Problem: at which biaxial strain in the (0001) plane does the density of RbMgF3 (P6_3/mmc) reach 3.70 g/cm³, to within 0.01 g/cm³? This is answered by calculations with PET-OMat-S in UPET. We may carry out runs at -1.2, 0, +1.2 and +2.4 % and at no intermediate or additional settings.

A first calculation at 0 % yields 3.77 g/cm³. At present the value is too high. It is known that stretching a crystal usually lowers its density, so the search moves to +2.4 %. This gives 3.64 g/cm³. A straight line through the last two runs reaches the target at about +1.3 %. The nearest available setting is +1.2 %, which gives 3.71 g/cm³. This falls within the tolerance, which ends the search.